Target density of states near the Fermi level: candidates among crystals that contain tungsten

Which of 11 crystals that contain tungsten has a density of states near the Fermi level of 0.60 states/eV per atom, within 0.01 states/eV per atom? We calculate the density of states near the Fermi level one candidate at a time with PW91 in Elk 10.4.9. Structures used here come from earlier relaxations with PBEsol.

The table below lists the mean atomic mass of each candidate, which is already known:

\begin{tabular}{lrr}
\hline
candidate & structure & mean atomic mass (u) \\
\hline
NbW & Cmmm & 138.37 \\
IrW & Pmma & 188.03 \\
NbW & CsCl type & 138.37 \\
Nb3W & P4/mmm & 115.64 \\
ZrAl6W & P4/mmm & 54.62 \\
TiAl6W & P4/mmm & 49.20 \\
WMoN2 & P-3m1 & 76.95 \\
HfWC2 & P4/mmm & 96.59 \\
WMo3 & P4/mmm & 117.92 \\
Nb2WCN2 & P3m1 & 68.28 \\
WB & Cmcm & 97.33 \\
\hline
\end{tabular}

Among crystals that contain tungsten, a higher mean atomic mass has mostly gone with a higher density of states near the Fermi level in earlier results, and the search uses this as a guide.

The calculation for Nb2WCN2, the first candidate, yields a density of states near the Fermi level of 0.20 states/eV per atom.

To raise the value, the next candidate has a higher mean atomic mass. This is NbW (CsCl type) at 138.37 u, giving 0.57 states/eV per atom.

This is too low, so the next candidate has a higher mean atomic mass: IrW, with 188.03 u. It gives 0.61 states/eV per atom.

That meets the target of 0.60 states/eV per atom within the tolerance. The search ends here, after three runs.